At which strain along [001] under uniaxial stress does the density of Ti3CoPd2Ge3 (Amm2) come to 7.723 g/cm³, within a tolerance of 0.004 g/cm³? To answer this, a series of PBE calculations was run in VASP. Calculations are available only at -2, -1, 0, +1 and +2 %, so the answer can be given only in terms of these settings.

The search begins at 0 %, where the calculation yields 7.699 g/cm³. The value obtained so far is too low, and since stretching a crystal usually lowers its density, the next run was placed at -2 %, which gave 7.745 g/cm³. A linear estimate from the two latest runs gives about -1.0 % for the target, and the nearest available setting, -1 %, produces 7.722 g/cm³. The result is thus within the tolerance, which concludes the search after three runs.

All of the calculations mentioned in this section are gathered in the following table, which preserves the order in which they were made.

```
strain (%),density (g/cm³)
0,7.699
-2,7.745
-1,7.722
```